For CoPt7 (Fm-3m), I determine with LDA calculations in the unnamed plane-wave code the biaxial strain in the (001) plane at which the strain normal to the plane comes to −2.013 % within 0.300 %. Only the settings -2, -1, +1 and +2 % could be computed, so the answer has to be chosen from among them.

I begin at −1 %, where I find 1.213 %. At this point my result was too high. It is known that a crystal that is stretched in a plane usually gets thinner across it, so the next setting I chose was +2 %, and it yielded −2.491 %. Since the results at −1 % and +2 % bracket the target, I choose +1 %, between them, and obtain −1.231 %. The search ended without a match. Between the adjacent settings +1 % and +2 %, the result passes through −2.013 %, but neither run falls within the tolerance. Of the two, +2 % comes closest with −2.491 %. Interpolating linearly, I estimate that the target corresponds to about +1.6 %.